Goal: a defect formation energy of 3.5 eV, within 0.1 eV. Candidates: 13 point defects in crystals that contain antimony. Method: PET-OMat-S in UPET 0.3.1, one candidate per run.

The table lists the maximum shift of a host atom for each candidate. These values come from earlier calculations.

```
candidate	crystal structure	defect	max. shift of a host atom (Å)
AlInSbAs	Pmm2	As vacancy, cell of 31 atoms	0.56
BaPd2BiSb	Pmm2	Bi interstitial, cell of 31 atoms	2.56
FeNi6Sb	P4/mmm	Sb-on-Fe antisite, cell of 32 atoms	0.07
SbAsTe2S	–	Sb-on-Te antisite (3-fold site), sheet, cell of 35 atoms	0.51
AlB2Sb2As	P3m1	As interstitial, cell of 25 atoms	1.51
Ga6Sb2As3P	Cm	Ga-on-As antisite (site 3 of 3), cell of 24 atoms	0.09
AlGa3Sb4	Pm	Al-on-Ga antisite (site 2 of 6), cell of 32 atoms	0.01
AlBSbAs	R3m	B-on-Al antisite, cell of 28 atoms	0.26
ScPdSb	Imm2	Sb-on-Sc antisite, +0.75% biaxial strain in the (110) plane, cell of 24 atoms	0.07
In3Sb2As	P3m1	Sb-on-As antisite, cell of 24 atoms	0.16
La4Sb3	I-43d	La interstitial, cell of 29 atoms	0.33
Al6Sb2As3P	Cm	As vacancy (site 3 of 3), cell of 35 atoms	0.43
In4AgSbSe8	R3m	Sb-on-In antisite (4-fold site), cell of 28 atoms	0.27
```

Earlier results for point defects in crystals that contain antimony show that a larger maximum shift of a host atom mostly goes with a higher defect formation energy. This guides the choice.

We calculate the Sb-on-As antisite in In3Sb2As first. It gives 0.2 eV. Below the target. Next candidate: the As interstitial in AlB2Sb2As, with a larger maximum shift of a host atom of 1.51 Å. Result: 3.5 eV. The result is within the tolerance of the target. We have found the crystal.